# Search over strain along [100] under uniaxial stress for a target volume per atom in VNiAs2 (Pmn2_1)

Goal: find the strain along [100] under uniaxial stress at which the volume per atom of VNiAs2 (Pmn2_1) reaches 14.372 Å³, within 0.009 Å³. Calculations with PBEsol in VASP are used to answer this. Available settings for the runs: -1.6, -0.8, 0, +0.8 and +1.6 %, and no others.

At 0 %, the first calculation returns 14.330 Å³. Result too low at this point. It is known that stretching a crystal usually gives it more volume. Following that, +0.8 % was tried and gave 14.374 Å³. That is within tolerance, so the search stops here. Between the runs, interpolation places the exact target of 14.372 Å³ at about +0.764 %.